Finding a crystal with a set isotopically pure lattice thermal conductivity at 300 K among crystals that contain zinc

Which of 8 crystals that contain zinc reaches an isotopically pure lattice thermal conductivity at 300 K of 8.5 W/(m K)? A deviation of up to 0.5 W/(m K) is accepted. The candidates are calculated one after the other, using PET-MAD-S 1.6+D3(BJ) in UPET 0.3.1. For each candidate, the mean atomic mass is already known. It is given below.

| candidate | structure | mean atomic mass (u) |
|---|---|---|
| MgZnSeS | P3m1 | 50.18 |
| Zn2CdO3 | Imm2 | 48.53 |
| Li2Zn2AsP | P-4m2 | 41.76 |
| Zn2CdHgTe4 | R3m | 119.27 |
| ZnTe | R-3m | 96.49 |
| Zn2CdSe3 | Imm2 | 80.01 |
| MgZn3O4 | Pm-3m | 35.56 |
| Zn2CdS3 | Imm2 | 56.56 |

Guide for the search: earlier results for crystals that contain zinc. In these, the isotopically pure lattice thermal conductivity at 300 K is mostly lower where the mean atomic mass is higher.

1. First, Zn2CdHgTe4 is tried. Its isotopically pure lattice thermal conductivity at 300 K is 2.1 W/(m K).
2. Too low. The next pick is Zn2CdSe3, whose mean atomic mass is lower, at 80.01 u. It gives 8.3 W/(m K).

The tolerance is met. This crystal is the result of the search.